### Finding the pressure that gives PtMoS4 (P2/m) a target volume per atom

Here we search for the pressure that brings the volume per atom of PtMoS4 (P2/m) to 18.47 Å³ within 0.05 Å³, using rev-vdW-DF2 in VASP. The available settings are 0, 0.5, 1 and 2 GPa, and no others can be used for a run.

The starting run at 2 GPa comes out at 17.80 Å³. The current value is too low, and since pressure lowers the volume per atom, we choose 0.5 GPa for the next run. It yields 18.33 Å³.

Drawing a straight line through the last two points, we expect the target at about 0.10 GPa. At 0 GPa, the nearest setting we can use, the result is 18.56 Å³. Neither 0 GPa nor 0.5 GPa comes within the tolerance, although the target of 18.47 Å³ lies between their results. The closest is 0 GPa, with 18.56 Å³. A straight line between the two results reaches 18.47 Å³ at about 0.20 GPa.